We sought the biaxial strain in the (0001) plane at which the minimum optical phonon frequency of Na2MgSn (P6_3/mmc) reaches 56.8 cm⁻¹, within 0.5 cm⁻¹, using PBEsol calculations in SIESTA. The accessible settings are restricted to -3, -1.5, 0, +1.5 and +3 %.

A first calculation at 0 % yielded 49.7 cm⁻¹.

The result fell short of the target. A second run at +3 % was needed to see which way to move, and it gave 47.2 cm⁻¹.

The last run moved away from the target, so we went to the opposite side, at -1.5 %. This gave 54.3 cm⁻¹.

A linear estimate from the last two runs places the target near -3.1 %. We used the nearest available setting, -3 %, and obtained 56.9 cm⁻¹.

This lies within the tolerance of the target value. No further runs are needed.